Goal: a c-axis product of resistivity and mean free path of 5.854 ×10⁻¹⁶ Ω m² for Lu (hcp), within 0.010 ×10⁻¹⁶ Ω m², by choice of strain along [0001] under uniaxial stress. The runs are done with PBEsol in the unnamed plane-wave code. Only the settings -2, -1, 0, +1 and +2 % are available for runs.

A first run at 0 % returns 5.788 ×10⁻¹⁶ Ω m². Too low, but a single point does not tell the direction. The second run, at -2 %, gives 5.688 ×10⁻¹⁶ Ω m².

The linear estimate from the last two runs is about +1.3 %. We use the closest setting, +1 %, and get 5.860 ×10⁻¹⁶ Ω m². The deviation from the target of 5.854 ×10⁻¹⁶ Ω m² is within the tolerance, so no further runs are needed.

Below, the runs described above are listed in the order they were made.

```
strain (%),c-axis product of resistivity and mean free path (×10⁻¹⁶ Ω m²)
0,5.788
-2,5.688
1,5.860
```